**Search over biaxial strain in the (111) plane for a set strain normal to the plane of BaCaTi2O6 (Fm-3m)**

At what biaxial strain in the (111) plane does the strain normal to the plane of BaCaTi2O6 (Fm-3m) reach 0.411 %, within 0.090 %? To be settled by r2SCAN calculations in the unnamed plane-wave code. The available settings are -1.5, -0.75, +0.75 and +1.5 %. No runs are possible between or beyond them.

At +0.75 % the result is -0.445 %. The result is too low, and a crystal that is stretched in a plane usually gets thinner across it. Moved to -1.5 % accordingly, which gives 0.947 %. From a linear estimate the target lies at about -0.63 %. The run at -0.75 %, as near as is available, gives 0.462 %. This is close enough to 0.411 %, so the search ends here, after three runs.